# Screening crystals that contain aluminium for a target minimum direct gap

I ask which of 11 crystals that contain aluminium has a minimum direct gap of 3.52 eV, within 0.10 eV, and calculate the minimum direct gap for one candidate at a time with r2SCAN in the unnamed plane-wave code. For each candidate, the table gives its volume per atom from earlier calculations.

| candidate | volume per atom (Å³) |
|---|---|
| ScAl3N4 (Pm-3m) | 9.19 |
| Sr2NbAlO6 (Fm-3m) | 11.81 |
| Al2GaInSbAs3 (Cm) | 25.72 |
| Al5As2P3 (I-4m2) | 21.45 |
| Al2S3 (R-3) | 17.68 |
| Al3GaInN5 (R3m) | 11.59 |
| Al5GaAs6 (Pmm2) | 22.86 |
| Al5As2P3 (Imm2) | 21.45 |
| AlIn5As2P4 (P3m1) | 26.05 |
| GaAlN2 (R-3m) | 8.81 |
| Sc4AlN5 (Immm) | 10.81 |

Among crystals that contain aluminium, a larger volume per atom has mostly gone with a smaller minimum direct gap in earlier results. I let this guide which candidate to try.

1. Beginning with Al5GaAs6, I get 1.78 eV.
2. The result stays under the target, so the next candidate should have a smaller volume per atom. For Al3GaInN5, with 11.59 Å³, I get 1.50 eV.
3. With Al3GaInN5 the value moved the wrong way, which shows that volume per atom is not the only factor. I carry on. Since the result lies below the target, I choose a candidate with a smaller volume per atom. It is ScAl3N4 (9.19 Å³), and the result is 2.58 eV.
4. Too low. I therefore pick GaAlN2, whose volume per atom is smaller at 8.81 Å³, and obtain 3.58 eV.

This crystal fits 3.52 eV, and it ends the search after four runs.